# Setting the minimum direct gap of Hf2GeO6 (C222) by varying the pressure

The task is to find the pressure at which Hf2GeO6 (C222) has a minimum direct gap of 8.58 eV, to within 0.01 eV. Each run uses GLLB-SC in GPAW. All calculations start from structures that had been relaxed with PBEsol. Runs can only be done at 0, 0.5, 1 and 2 GPa. Nothing in between is available.

The first run, at 0.5 GPa, gives 8.55 eV.

The value is below the target. To find the direction, a second run is made at 2 GPa, giving 8.63 eV.

A straight line through the two latest runs crosses the target at about 1.06 GPa. The run at 1 GPa, nearest to this, gives 8.58 eV.

That is close enough to the target of 8.58 eV, so the search stops here after three runs.

All runs from this section appear below in the order of calculation.

| pressure (GPa) | minimum direct gap (eV) |
|---|---|
| 0.5 | 8.55 |
| 2 | 8.63 |
| 1 | 8.58 |